## Matching a wanted density among crystals of space group Cmmm

This report tracks a search among 12 crystals of space group Cmmm for a density of 4.545 g/cm³ within 0.100 g/cm³, using PBE in VASP 6.6.1, one candidate per run.

Each candidate's mean atomic mass is known beforehand:

\begin{tabular}{lr}
\hline
candidate & mean atomic mass (u) \\
\hline
BaAl2B4 & 33.5 \\
Mg4Au & 58.8 \\
AlC & 19.5 \\
BAs5 & 64.2 \\
K4Br3 & 56.6 \\
Ge3Te2S & 84.2 \\
BF & 14.9 \\
CsH5 & 23.0 \\
Sn3PbS4 & 86.4 \\
Nd2BeCl & 83.2 \\
Y & 88.9 \\
Ta2SiOF2 & 74.0 \\
\hline
\end{tabular}

Among crystals of space group Cmmm, a higher mean atomic mass has mostly gone with a higher density in earlier results, and the choice follows this. We start with K4Br3. Its density comes out as 1.629 g/cm³. Too low. We move to a higher mean atomic mass and take Y (88.9 u), which gives 4.483 g/cm³. The target of 4.545 g/cm³ is met, and the search ends with this crystal.